This search varies the pressure for Na3Y3Se5S (Cm). The target is a lattice parameter c of 7.20 Å, give or take 0.01 Å. The calculations use r2SCAN in the unnamed code. The runs are limited to 0, 1, 2 and 4 GPa.

First run: at 2 GPa, the value is 7.13 Å. So far the result is too low. Since pressure usually shortens the lattice parameters, the next run uses 0 GPa. The result is 7.28 Å. A straight line through the last two runs reaches the target at about 1.1 GPa. The nearest available setting is 1 GPa. It gives 7.20 Å. The result lies within the tolerance. No further runs are needed.